# HfWO5 (Pm): adjusting the share of O replaced by N to match a given lattice parameter a

The task: find the share of O replaced by N at which HfWO5 (Pm) has a lattice parameter a of 3.897 Å, give or take 0.002 Å. Each trial is a PET-OMat-S calculation run in UPET 0.3.1. The available settings are limited to 0, 5, 10 and 20 %.

As a starting point we take 10 %, which gives 3.887 Å. The value is below the target, but a single run does not show the direction. A second run at 5 % gives 3.891 Å. The last step went the right way but not far enough, so we go further to 0 %. This gives 3.896 Å. This meets the target of 3.897 Å within the tolerance, which took three runs in all.

The table below lists every run described above, in the order in which it was made.

```
share replaced (%),a (Å)
10,3.887
5,3.891
0,3.896
```